Finding the biaxial strain in the (100) plane at which SrAl4 (I4/mmm) reaches a given mean nearest-neighbour distance

At which biaxial strain in the (100) plane does the mean nearest-neighbour distance of SrAl4 (I4/mmm) reach 2.790 Å, within 0.003 Å? Calculations with PET-MAD-S 1.6 in UPET 0.3.1 answer this. We can run at -0.8, 0, +0.8 and +1.6 % and at no other setting.

The run at 0 % comes first and gives 2.796 Å. Because stretching a crystal usually moves its atoms apart, a result that is too high points to −0.8 %. That run gives 2.781 Å. The target of 2.790 Å falls between the results for −0.8 % and 0 %, two adjacent settings, and neither result is within tolerance. So no setting fits. The closest is 0 % (2.796 Å), and a straight line between the two meets the target at roughly −0.32 %.